# Which of the crystals of space group P-3m1 that contain gold has the wanted density?

The task is to find, among 9 crystals of space group P-3m1 that contain gold, a crystal whose density is 4.4 g/cm³, to within 0.1 g/cm³. Each candidate is calculated in turn with PBEsol in GPAW 26.7.0. The table below gives the known mean atomic mass of each candidate.

\begin{tabular}{lr}
\hline
candidate & mean atomic mass (u) \\
\hline
BaGa2Au3 & 145 \\
GaAuS2 & 83 \\
CuAu3Sn4 & 141 \\
AuSn2Bi & 161 \\
GaAuSe2 & 106 \\
Li2Mg3Au & 47 \\
In3Cu2Au & 111 \\
GaAuTe2 & 130 \\
Au3P & 155 \\
\hline
\end{tabular}

The choice is guided by earlier results for crystals of space group P-3m1 that contain gold. In these, a higher mean atomic mass mostly comes with a higher density.

The search starts with AuSn2Bi, which gives 9.9 g/cm³. This is above the target. A lower mean atomic mass should help. GaAuS2 has a mean atomic mass of 83 u, and its result is 7.8 g/cm³. This is too high, so a crystal with a lower mean atomic mass comes next: Li2Mg3Au, with 47 u. It gives 4.4 g/cm³. This matches the target within the tolerance, so this crystal is the one we were looking for.